At which pressure does the mean nearest-neighbour distance of SiC (wurtzite) reach 1.868 Å, within 0.001 Å? This section answers the question with PBEsol calculations in VASP. Calculations are available only at 0, 2, 4 and 6 GPa.

The initial run is made at 4 GPa and gives 1.873 Å. It is known that pressure usually brings the atoms closer together. Given a result that is too high, the search continued with 6 GPa, which gave 1.868 Å. The result is close enough to 1.868 Å to lie within the tolerance, so the search stops here.